Which pressure gives ScSb3Te3Se3 (Cm) a volume per atom of 30.2 Å³, within 0.3 Å³? Runs with PBE in VASP are used to find it. Runs are available only at 0, 1, 2 and 3 GPa.

The first run, at 0 GPa, gives 33.4 Å³. So far the result is too high. Because pressure lowers the volume per atom, the search moved to 2 GPa. That run gave 28.9 Å³. A linear estimate from the last two runs puts the target near 1.4 GPa. The closest setting is 1 GPa, which gives 30.3 Å³. No further runs are needed. The tolerance is met.

Below is a table of all runs from this description, listed in order of execution.

| pressure (GPa) | volume per atom (Å³) |
|---|---|
| 0 | 33.4 |
| 2 | 28.9 |
| 1 | 30.3 |